Calculations with PBE in VASP, one candidate at a time, are to find which of 8 crystals of space group I-4m2 has a mean nearest-neighbour distance of 2.6002 Å within 0.0200 Å.

The candidates and their known mean atomic mass are these:

```
candidate,mean atomic mass (u)
ScGeSbTe4,107.11
GeO2,34.88
W4SN,130.24
KNa3Cu4Mo4N8,42.91
SrZnPdSi2,63.12
B8BiSb3As4,60.03
AlGa2Bi2N,99.73
Mg4CdSe5,60.45
```

For crystals of space group I-4m2, earlier results show that a higher mean atomic mass mostly goes with a larger mean nearest-neighbour distance, and this guides the choice.

Starting with KNa3Cu4Mo4N8, the result is 2.1447 Å. This result is too low, so a crystal with a higher mean atomic mass is taken next: SrZnPdSi2, with a mean atomic mass of 63.12 u. It gives 2.6355 Å. Drawn through the last two results, a straight line meets the target at a mean atomic mass of about 61.67 u. Nearest among those left is Mg4CdSe5, at 60.45 u. It yields 2.6039 Å. This crystal is therefore the one sought, found after three runs.